### The volume per atom of K2SnCl6 (Fm-3m) as a function of strain along [110] under uniaxial stress

The goal is a volume per atom of 27.48 Å³ for K2SnCl6 (Fm-3m), with a tolerance of 0.02 Å³. We vary the strain along [110] under uniaxial stress and calculate each case with PET-MAD-S 1.6 in UPET. Runs can only be made at -2.25, -1.5, -0.75 and 0 %.

The first run, at 0 %, gives 27.80 Å³. Here the result is too high. Since stretching a crystal usually gives it more volume, we can tell where to look rather than guess. The next run uses -1.5 %, and it yields 27.58 Å³. A linear estimate from the last two runs puts the target at about -2.18 %. The closest setting we can use is -2.25 %, and it gives 27.47 Å³. That value is near enough to the target, so we stop after three runs.